Using GPAW with r2SCAN, we calculate the formation energy of 12 crystals that contain copper one by one until one comes to -1.9725 eV/atom, within 0.0600 eV/atom.

Earlier calculations give the mean nearest-neighbour distance of each candidate:

| candidate | mean nearest-neighbour distance (Å) |
|---|---|
| CaCuO2 (P4/mmm) | 2.0663 |
| NiCu2Ag3Sn2 (Pmm2) | 2.7159 |
| CuAgHgSnTe4 (I-4) | 2.6612 |
| VCuBr2F (P2/m) | 2.3404 |
| ScCuTe2 (P3m1) | 2.6520 |
| Ni2CuSn (Heusler) | 2.5634 |
| GaCuHg2S4 (Aem2) | 2.3627 |
| AlCuAgPd (F-43m) | 2.6526 |
| CuTe (P6_3/mmc) | 2.5317 |
| Ta3Cu (Cu3Au type) | 2.8669 |
| CaCuN (P6_3/mmc) | 2.2925 |
| Cu2AgGe (Heusler) | 2.6455 |

In earlier results for crystals that contain copper, the mean nearest-neighbour distance and the formation energy mostly rose together, with a larger mean nearest-neighbour distance matching a higher formation energy. This informs which candidate comes next.

Starting with CuTe, we obtain -0.0720 eV/atom. Too high. The next choice is CaCuO2, whose mean nearest-neighbour distance of 2.0663 Å is smaller, and its result is -1.9608 eV/atom. That meets the target of -1.9725 eV/atom within the tolerance. The search ends here, after two runs.